We looked for a crystal with a Young's modulus of 166.04 GPa, within 5.00 GPa, among 12 crystals of three elements. Each candidate was calculated in turn with SevenNet-l3i5 in SevenNet 0.13.0. The table below lists the volume per atom of the candidates, taken from earlier calculations.

```
candidate     structure  volume per atom (Å³)
Ag2SiSe3         Cmc2_1                25.443
ScInO3              R32                12.627
Ag3Au5Sn8          C2/m                23.800
Si6GeSn5           P31m                27.265
CaMgGe     half-Heusler                26.196
AlCuAg2            Pmm2                15.695
Sc2Zr2O7          Fd-3m                12.444
La2CdCu2           Cmmm                24.495
BaRuBi2          I4/mmm                32.471
GaInP2             P3m1                23.663
Cu3AuSn4           P2/m                20.422
ZrHf3Si8           C222                16.222
```

In choosing among the candidates, use was made of earlier results for crystals of three elements: those with a larger volume per atom had mostly shown a lower Young's modulus.

Starting with CaMgGe, the calculation gave 68.07 GPa. The result fell short of the target, and a candidate with a smaller volume per atom was chosen, AlCuAg2 at 15.695 Å³. This gave 57.36 GPa. With AlCuAg2, the search moved away from the target, contrary to the rule of thumb. The volume per atom clearly did not account for everything, and the search continued. As the value was below the target, Sc2Zr2O7 was calculated next, having a smaller volume per atom, 12.444 Å³. It gave 184.55 GPa. A straight line through the last two results put the target at a volume per atom of about 12.917 Å³. Of the candidates left, ScInO3 came nearest, at 12.627 Å³, and it gave 170.85 GPa. It was thus the crystal that had been looked for, with a result matching the target of 166.04 GPa.